## Selection among films with (100) faces by ionisation energy

The search covers 13 films with (100) faces. Its aim is an ionisation energy of 6.32 eV, within 0.07 eV. Each step is one calculation with PBE in Quantum ESPRESSO. Earlier calculations give the band gap of each candidate. The table lists these values.

\begin{tabular}{lrrr}
\hline
candidate & crystal structure & film & band gap (eV) \\
\hline
Zn5TeSe4(100) & I-4m2 & 8.3 Å & 1.540 \\
Al2InP3(100) & Cmc2\_1 & 6.0 Å & 1.347 \\
MgGeO3(100) & C2/m & 11.6 Å & 1.754 \\
Mg2Zn2HF7(100) & – & 13 Å, H at the surface & 2.265 \\
In2TeS(100) & Pmn2\_1 & 4.3 Å & 1.127 \\
SiGeN2O(100) & P2\_1 & 4.8 Å & 2.644 \\
ZrGeO4(100) & I-4m2 & 5.8 Å & 2.546 \\
CdPbTe2(100) & Pmn2\_1 & 9.1 Å & 0.829 \\
ScIn2N3(100) & Cmc2\_1 & 10.7 Å & 1.146 \\
Si2Sn(100) & C2/m & 18.5 Å, H-capped & 0.469 \\
TiSiO4(100) & Cmmm & 6.3 Å & 3.099 \\
AuPS4(100) & I-4 & 9.8 Å & 0.644 \\
BaSrZr2O6(100) & I-42m & 11.8 Å & 3.541 \\
\hline
\end{tabular}

This search draws on earlier results for films with (100) faces. In those, the ionisation energy was mostly higher when the band gap was larger. The next candidate is chosen accordingly.

1. The calculation for SiGeN2O(100) comes first. Its ionisation energy is 6.87 eV.
2. The value is too high. The search moves to a smaller band gap. For Mg2Zn2HF7(100), with 2.265 eV, the result is 6.20 eV.
3. The last two results, joined by a straight line, suggest a band gap of about 2.333 eV. Among those left, ZrGeO4(100) (2.546 eV) is closest, and it gives 6.35 eV.

This result meets the target of 6.32 eV. The search ends with this crystal.